We want to find the biaxial strain in the (0001) plane that brings the density of VC (WC type) to 5.766 g/cm³, with a tolerance of 0.020 g/cm³, using LDA calculations in Quantum ESPRESSO 7.5. In this exercise the calculations can be carried out only at the settings -2, -1, 0, +1 and +2 %, so the answer must be chosen from among these values.

Starting at −2 %, we find 6.112 g/cm³.

So far the value is too high. Since stretching a crystal usually lowers its density, the next setting should lie on the side that corrects this, and we therefore try −1 %, which gives 6.019 g/cm³.

The straight line through the two latest runs meets the target at about +1.7 %. Taking the nearest available setting, +2 %, we find 5.757 g/cm³.

The result is within the tolerance of the target, so we stop here, having made three runs.